A value of the biaxial strain in the (10-10) plane is sought for which CdGeN2 (P3m1) has a mean nearest-neighbour distance of 1.950 Å, within 0.001 Å. The mean nearest-neighbour distance is calculated with MACE-MPA-0 using MACE 0.3.16. Calculations are available only at the settings 0, +1, +2 and +3 %.

The initial run is carried out at +3 % and gives 1.956 Å.

Because stretching a crystal usually moves its atoms apart, a value that is too high indicates on which side the search should continue. Accordingly, +1 % is tried next, and 1.950 Å is obtained.

With this result inside the tolerance, the search is complete after two runs.